Tuning the minimum optical phonon frequency of Sb2S3 (Pnma) by biaxial strain in the (001) plane

The question here is at which biaxial strain in the (001) plane the minimum optical phonon frequency of Sb2S3 (Pnma) comes within 0.80 cm⁻¹ of 10.84 cm⁻¹. I answered it with PET-OMat-S+D3(BJ) calculations in UPET 0.3.1. My runs can be set up at 0, +1.5, +3 and +4.5 % and nowhere else.

A first calculation at 0 % gives 27.51 cm⁻¹. My first run used a setting at one end of the range, and its value came out too high. That leaves only the settings on one side, so I ran +3 % next. It gives 15.87 cm⁻¹. Drawing a straight line through the last two points puts the target at about +4.3 %. At +4.5 %, the closest available setting, the result is 11.19 cm⁻¹. The result meets the target of 10.84 cm⁻¹ within the tolerance, so the search ends after three runs.